Calculations with PET-MAD-S 1.6 in UPET were used to find the share of Cu replaced by Ag giving CuSbS2 (Pnma) a lattice parameter b of 3.86 Å, within 0.01 Å. No runs were possible between or beyond the listed settings, which were 0, 25, 50, 75 and 100 %.

The search began at 75 %, which gave 3.89 Å. Too high so far. One run alone could not show the direction, and a second was made at 25 %, with 3.83 Å. From the last two runs, a linear estimate pointed to about 50 %. At 50 %, the nearest setting available, the result was 3.86 Å. With this the target was reached within the tolerance. The search took three runs in total.